Screening crystals that contain tellurium for a target volume per atom

This search identifies, among 17 crystals that contain tellurium, a crystal whose volume per atom equals 23.45 Å³ within 0.60 Å³, calculating one candidate at a time (PET-OMat-S, UPET 0.3.1).

The mean atomic mass, already known, is listed for each candidate:

```
candidate    structure  mean atomic mass (u)
Pb8Te3Se4S        P3m1                 149.3
Zn4TeSeS2        P-4m2                  66.5
ScGeSbTe4         F222                 107.1
Sn2TeSe           C2/m                 111.0
SnPb4Te4Se        Imm2                 153.7
Mg2HgTe3         I-4m2                 105.3
Zn3TeSe2         P-3m1                  80.3
Ge2SnTe2S           Cm                  91.9
Ge4SnTe4S           Cm                  95.2
Hf5TiTe6         P-62m                 142.2
ZnNiTe2          P-3m1                  94.8
Mg4Te3Se            Cm                  69.9
Mn4GeTe5          R-3m                  93.0
MgZn2Cd3Te6       P3m1                 104.8
SnTe         rock salt                 123.2
Al3In5Te8           C2                 104.7
TeS3             Im-3m                  55.9
```

Earlier results show that crystals that contain tellurium with a higher mean atomic mass mostly have a larger volume per atom. The selection follows this trend.

The calculation begins with Pb8Te3Se4S and yields 39.35 Å³. This is too high, so a crystal with a lower mean atomic mass follows: Mg4Te3Se (69.9 u), giving 32.50 Å³. Too high. A lower mean atomic mass is needed, so TeS3 (mean atomic mass 55.9 u) is calculated, giving 21.11 Å³. Linear estimation suggests a mean atomic mass of about 58.8 u. Among those left, Zn4TeSeS2 (66.5 u) is closest, with a result of 23.24 Å³. This crystal fulfils the requirement, and the search is complete after four runs.